For Cu6PtIr3 (P-6m2), we vary the pressure until the change in volume per atom matches −3.3 % to within 0.1 %, calculated with PBE+D3(BJ)-ATM in the unnamed code. Only the settings 2, 4, 6 and 8 GPa are admissible for the calculations.

The search begins at 2 GPa, with a result of −0.9 %.

The opening run at the edge of the range produced a value that is too high. With one side excluded, the search continues at 4 GPa, which yields −1.7 %.

Drawing a straight line through the last two results points to about 8.0 GPa. The run at 8 GPa, closest to this, gives −3.3 %.

The result is close enough to the target of −3.3 %, so no further runs are needed.

The complete sequence of runs is given in the table below.

| pressure (GPa) | change in volume (%) |
|---|---|
| 2 | −0.9 |
| 4 | −1.7 |
| 8 | −3.3 |